# Identifying a crystal with a chosen volume per atom among crystals of space group P4/mmm

The volume per atom is to be calculated, candidate by candidate, for 11 crystals of space group P4/mmm until one matches 11.22 Å³ within 1.00 Å³. All runs use PBE in VASP 6.6.1.

Each candidate's mean atomic mass, known in advance, is given in the table.

<table>
<tr><th>candidate</th><th>mean atomic mass (u)</th></tr>
<tr><td>PdRu5Si</td><td>91.41</td></tr>
<tr><td>SrTlB6</td><td>44.61</td></tr>
<tr><td>Ga2CdO3</td><td>49.98</td></tr>
<tr><td>NbSnS4</td><td>56.64</td></tr>
<tr><td>LiCu</td><td>35.24</td></tr>
<tr><td>CaMgB5</td><td>16.92</td></tr>
<tr><td>GeB2C3</td><td>21.71</td></tr>
<tr><td>HfHF3</td><td>47.30</td></tr>
<tr><td>MgZn3O4</td><td>35.56</td></tr>
<tr><td>NaTe2</td><td>92.73</td></tr>
<tr><td>Ca3Ti</td><td>42.03</td></tr>
</table>

The choice of the next candidate follows a trend seen in earlier results for crystals of space group P4/mmm: a higher mean atomic mass mostly accompanies a larger volume per atom.

The search begins with HfHF3. Its calculated volume per atom is 9.15 Å³. Since the value lies below the target, we choose Ga2CdO3, a crystal with a higher mean atomic mass (49.98 u). It returns 11.87 Å³. After two runs, this crystal is identified as the one sought.